### A search among films with (10-10) faces that contain nitrogen for a given ionisation energy

One of 14 films with (10-10) faces that contain nitrogen with an ionisation energy of 5.85 eV, within a tolerance of 0.07 eV, is sought. The candidates are calculated in turn with HSE06@PBE, using GPAW. Relaxation of the crystal structures had been carried out with PBEsol before the present calculations were made.

Earlier calculations provide the band gap for every candidate. These values are collected in the following table.

```
candidate          crystal structure                     film  band gap (eV)
Ga5InN6(10-10)                  P31m                    9.7 Å            2.6
AlIn5N6(10-10)                  P31m                   15.6 Å            1.4
Ga2InN3(10-10)                     –   8 Å, In at the surface            1.3
Al3GaIn2N6(10-10)                  –   9 Å, In at the surface            2.1
Ga4BN5(10-10)                      –   14 Å, B at the surface            3.2
Al2InN3(10-10)                     –   8 Å, In at the surface            1.6
ZrCdN2(10-10)                   R-3m                    3.8 Å            1.0
AlGa4N5(10-10)                     –  14 Å, Al at the surface            3.0
AlN(10-10)                  wurtzite                    8.1 Å            3.8
AlGa3In2N6(10-10)               P31m                    9.9 Å            2.4
Li3N(10-10)                   P6/mmm                    9.4 Å            1.9
Ga4InN5(10-10)                     –  14 Å, In at the surface            1.6
AlIn3N4(10-10)                     –  12 Å, Al at the surface            1.1
GaIn3N4(10-10)                     –  12 Å, Ga at the surface            0.9
```

Among films with (10-10) faces that contain nitrogen, earlier results indicate that the ionisation energy is mostly higher where the band gap is larger. The candidates are selected with this in mind. A value of 5.60 eV results for Al2InN3(10-10), the first candidate. This result is too low, so a crystal with a larger band gap is taken next: Li3N(10-10), with a band gap of 1.9 eV. It gives 3.66 eV. For Li3N(10-10), the result departs from the target instead of approaching it. The band gap therefore cannot be the sole guide, and the search goes on. A crystal with a larger band gap is needed because the last value is too low. The choice falls on Ga4BN5(10-10) (band gap 3.2 eV), which gives 6.71 eV. A linear estimate from the last two results puts the target at a band gap of about 2.8 eV. The closest remaining candidate is Ga5InN6(10-10) (2.6 eV), for which 6.78 eV is obtained. The result for Ga5InN6(10-10) moved away from the target, contrary to the rule of thumb, so the band gap evidently does not account for everything. The search is continued. A crystal with a smaller band gap is needed because the last value is too high. The choice falls on Al3GaIn2N6(10-10) (band gap 2.1 eV), which gives 5.88 eV. The result lies within the tolerance of the target, so this is the crystal that was looked for, and the search is concluded after five runs.